Dependence of the density of NiSnSe (P2_13) on the biaxial strain in the (111) plane

For NiSnSe (P2_13), the biaxial strain in the (111) plane is varied until the calculated density equals 7.54 g/cm³ within 0.01 g/cm³. All runs use PBE in VASP. Calculations are available only at the settings -3, -2, -1 and 0 %.

A first calculation at 0 % gives a value of 7.47 g/cm³.

The value so far is too low. Since stretching a crystal usually lowers its density, the next run used −1 %, which gave 7.55 g/cm³.

That result is within the tolerance, and the search is complete after two runs.

Between the runs, an interpolated estimate gives about −0.88 % as the setting for exactly 7.54 g/cm³.